We search 14 films with (11-20) faces for one with an ionisation energy of 5.3 eV (to within 0.1 eV), calculating candidates one by one with HSEsol in VASP. The geometries used here come from earlier relaxations with PBE. Earlier calculations give the band gap of each candidate, listed below.

<table>
<tr><th>candidate</th><th>crystal structure</th><th>film</th><th>band gap (eV)</th></tr>
<tr><td>NaCrSe2(11-20)</td><td>R-3m</td><td>7.6 Å</td><td>0.988</td></tr>
<tr><td>InCuO2(11-20)</td><td>P6_3/mmc</td><td>8.4 Å</td><td>1.427</td></tr>
<tr><td>GaIn2SbAs2(11-20)</td><td>P3m1</td><td>4.4 Å</td><td>1.896</td></tr>
<tr><td>In3SbAsP(11-20)</td><td>P3m1</td><td>8.9 Å</td><td>1.368</td></tr>
<tr><td>NaYbS2(11-20)</td><td>R-3m</td><td>3.9 Å</td><td>4.007</td></tr>
<tr><td>GeTe(11-20)</td><td>R3m</td><td>6.3 Å</td><td>0.991</td></tr>
<tr><td>PbSnS2(11-20)</td><td>R-3m</td><td>8.4 Å</td><td>1.661</td></tr>
<tr><td>Y3C2I(11-20)</td><td>P-3m1</td><td>5.6 Å</td><td>0.280</td></tr>
<tr><td>Cd2TeSe(11-20)</td><td>P3m1</td><td>6.8 Å</td><td>2.411</td></tr>
<tr><td>BaYbPBr(11-20)</td><td>R3m</td><td>8.9 Å</td><td>1.829</td></tr>
<tr><td>YScO3(11-20)</td><td>P3m1</td><td>7.1 Å</td><td>4.194</td></tr>
<tr><td>ZnSnAs2(11-20)</td><td>P3m1</td><td>4.2 Å</td><td>1.928</td></tr>
<tr><td>Al2SbAs(11-20)</td><td>P3m1</td><td>4.2 Å</td><td>2.347</td></tr>
<tr><td>Ga4BiSbP2(11-20)</td><td>–</td><td>8 Å, Bi at the surface</td><td>1.506</td></tr>
</table>

For films with (11-20) faces, earlier results suggest that the ionisation energy is mostly higher where the band gap is larger, and the search follows this trend.

The first candidate is NaYbS2(11-20), with an ionisation energy of 6.5 eV. The value is above the target. The next candidate should have a smaller band gap. Cd2TeSe(11-20) has 2.411 eV, and it gives 6.2 eV. The result is above the target. Next is In3SbAsP(11-20), with a smaller band gap of 1.368 eV, giving 5.3 eV. With this result the crystal meets the target of 5.3 eV, and we stop after three runs.